Which of 13 crystals that contain sulfur reaches a maximum zone-centre phonon frequency without LO shift of 340.32 cm⁻¹ within 10.00 cm⁻¹? I address this with PET-OMat-S calculations in UPET, one candidate after another. Below, the candidates are listed with their mean atomic mass, which is already known.

| candidate | mean atomic mass (u) |
|---|---|
| MgSnS2 (P4/mmm) | 52 |
| HfMoS4 (Cmmm) | 67 |
| Nb2AlCoS2 (Pm) | 56 |
| Pb7Te2S5 (C2/m) | 133 |
| Mg3HgTe3S (P3m1) | 86 |
| Ti2InS3 (P-3m1) | 51 |
| K6InAuS4 (R-3) | 56 |
| NaFeS2O8 (C2/m) | 23 |
| Co2NiS4 (C2/m) | 44 |
| Sn2SeS (Pmm2) | 87 |
| LiScTeS (Pmm2) | 53 |
| MgTiBi2S6 (R3) | 68 |
| Zn4CdSe3S2 (R3m) | 67 |

I guide the selection by a trend seen in earlier results for crystals that contain sulfur: a higher mean atomic mass mostly comes with a lower maximum zone-centre phonon frequency without LO shift.

For the first candidate, Nb2AlCoS2, the calculation gives 403.80 cm⁻¹. Since the value is too high, the next candidate should have a higher mean atomic mass. I take HfMoS4 (67 u), which yields 412.53 cm⁻¹. HfMoS4 does not follow the rule of thumb, indicating that factors other than the mean atomic mass also count. With the result above the target, I move to MgTiBi2S6, whose mean atomic mass of 68 u is higher. The calculation gives 333.99 cm⁻¹. The calculation for MgTiBi2S6 gives 333.99 cm⁻¹ and thus meets the target. In total, I needed three runs.